## Finding the biaxial strain in the (010) plane that gives Cs3Rb2KBr3Cl3 (Cmm2) a target band gap

Find the biaxial strain in the (010) plane for which the band gap of Cs3Rb2KBr3Cl3 (Cmm2) is 5.28 eV, to within 0.01 eV. The band gap comes from HSE06@PBE calculations in GPAW 26.7.0. Before these calculations, the structures had been relaxed with PBE. The available settings are 0, +1.2, +2.4 and +3.6 %. There are no runs at any other setting.

The first calculation, at 0 %, yields 5.35 eV.

We started at one end of the settings and landed too high. So the search continues on the only side left, with +2.4 %, giving 5.21 eV.

Draw a straight line through the last two points: it hits the target near +1.2 %. We take +1.2 %, the closest setting, and get 5.28 eV.

This lies within the tolerance of the target, and the search is done.